### SrHfAl2O6 (R32): adjusting pressure to reach a set minimum direct gap

We looked for the pressure at which SrHfAl2O6 (R32) has a minimum direct gap of 4.055 eV, to within 0.010 eV, using PBEsol in Quantum ESPRESSO. The possible settings were 0, 4, 8 and 16 GPa, and runs were restricted to these.

Starting at 0 GPa, we obtained 3.830 eV. After the first run at the end of the range gave too low a value, the only settings left were on one side of it. We ran 4 GPa next. The result was 3.896 eV. A linear estimate from the last two runs gave about 13.6 GPa. At 16 GPa, the nearest available setting, the result was 4.062 eV. With that, the target was met and the search was closed.